The lattice parameter a of Ti2SiPbO8 (P3m1) should come to 5.874 Å, within 0.004 Å. I searched for the pressure that does this, using r2SCAN in the unnamed plane-wave code. We can only run it at 0, 1, 2, 3 and 4 GPa.

I started at 1 GPa. That gave 5.864 Å. The value is too low. From physics, pressure usually shortens the lattice parameters. So the next run uses 0 GPa. The result is 5.886 Å. Between 0 GPa and 1 GPa there is no other setting. The target of 5.874 Å is between their results, yet neither is within the tolerance. So I stop here. The closest is 1 GPa, at 5.864 Å. Interpolating gives about 0.5 GPa.